Among 14 tin-doped crystals that contain nitrogen, the search looks for a maximum gap near the Fermi level of 2.12 eV, within 0.20 eV. Each candidate is calculated in turn with PBEsol in the unnamed code.

Earlier calculations give the following change in volume per atom for the candidates.

```json
[
  {"candidate": "YSc2InN4", "crystal structure": "I-4m2", "defect": "Sn-doped, −0.75% biaxial strain in the (001) plane, cell of 40 atoms", "change in volume (%)": -0.30},
  {"candidate": "Si2CN4", "crystal structure": "Aea2", "defect": "Sn-doped, cell of 28 atoms", "change in volume (%)": -2.97},
  {"candidate": "Sc2GaInN4", "crystal structure": "R-3m", "defect": "Sn-doped, cell of 32 atoms", "change in volume (%)": 1.62},
  {"candidate": "Li2PNO2", "crystal structure": "Cmc2_1", "defect": "Sn-doped, cell of 36 atoms", "change in volume (%)": 5.61},
  {"candidate": "ScAl2InN4", "crystal structure": "I-4", "defect": "Sn-doped, cell of 32 atoms", "change in volume (%)": 1.18},
  {"candidate": "Hf2CN4", "crystal structure": "P-3m1", "defect": "Sn-doped, cell of 28 atoms", "change in volume (%)": 0.80},
  {"candidate": "ZnGeN2", "crystal structure": "Pna2_1", "defect": "Sn-doped, cell of 32 atoms", "change in volume (%)": 2.20},
  {"candidate": "SiN2", "crystal structure": "Pa-3", "defect": "Sn-doped, cell of 48 atoms", "change in volume (%)": 2.92},
  {"candidate": "YSc4InN6", "crystal structure": "Cm", "defect": "Sn-doped, cell of 24 atoms", "change in volume (%)": 0.59},
  {"candidate": "Zn2PN3", "crystal structure": "Cmc2_1", "defect": "Sn-doped, cell of 36 atoms", "change in volume (%)": 3.96},
  {"candidate": "CuPN2", "crystal structure": "I-42d", "defect": "Sn-doped, cell of 40 atoms", "change in volume (%)": 3.63},
  {"candidate": "Y2ScGaN4", "crystal structure": "R3m", "defect": "Sn-doped, cell of 32 atoms", "change in volume (%)": 1.11},
  {"candidate": "Y3InN4", "crystal structure": "I4/mmm", "defect": "Sn-doped, cell of 32 atoms", "change in volume (%)": 0.36},
  {"candidate": "PtN2", "crystal structure": "Pa-3", "defect": "Sn-doped, cell of 24 atoms", "change in volume (%)": 2.39}
]
```

The choice is guided by earlier results for tin-doped crystals that contain nitrogen: where the change in volume per atom is larger, the maximum gap near the Fermi level is mostly larger as well.

Calculated first, Sn-doped YSc4InN6 has a maximum gap near the Fermi level of 0.83 eV. That is too low, so a crystal with a larger change in volume per atom is next: Sn-doped SiN2, at 2.92 %. It gives 4.63 eV. On a straight line through the last two points, the target lies near a change in volume per atom of 1.38 %. Sn-doped ScAl2InN4 (1.18 %) is nearest and yields 2.05 eV. This is the crystal that was sought, and the search ends.